The question addressed here is which strain along [110] under uniaxial stress yields a band gap of 2.78 eV for Ta2ZnO6 (P4_2/mnm), within 0.01 eV. It is answered by PBE calculations in VASP 6.6.1. The settings accessible to the calculations are restricted to -2.4, -1.6, -0.8 and 0 %.

A first run at 0 % gives 2.85 eV.

With the first run placed at the extreme setting and its value too high, all remaining candidates lay on one side. Of these, -0.8 % was calculated next and yielded 2.82 eV.

The straight line through the two latest values crosses the target at roughly -1.87 %. Accordingly, -1.6 % is chosen as the nearest available setting, and 2.78 eV is obtained.

This result meets the target within the tolerance. The search was accordingly concluded, three runs having been made in all.